Finding the strain along [110] under uniaxial stress that gives HfTiN2 (P4/mmm) a chosen density

We want the strain along [110] under uniaxial stress that brings the density of HfTiN2 (P4/mmm) to 9.87 g/cm³, to within 0.01 g/cm³. Calculations with r2SCAN in VASP 6.6.1 are used to find it. The available settings are -1.6, -0.8, 0, +0.8 and +1.6 %. Calculations at any other setting cannot be requested.

At 0 %, the first calculation gives 9.93 g/cm³.

So far the result is too high, and stretching a crystal usually lowers its density. The search therefore moves to +1.6 %, on the side that corrects this, and obtains 9.82 g/cm³.

The linear estimate from the last two runs is about +0.87 %, so the next run is at +0.8 %, the nearest available setting. It gives 9.87 g/cm³.

That is close enough to 9.87 g/cm³ to fall within the tolerance, and the search stops after three runs.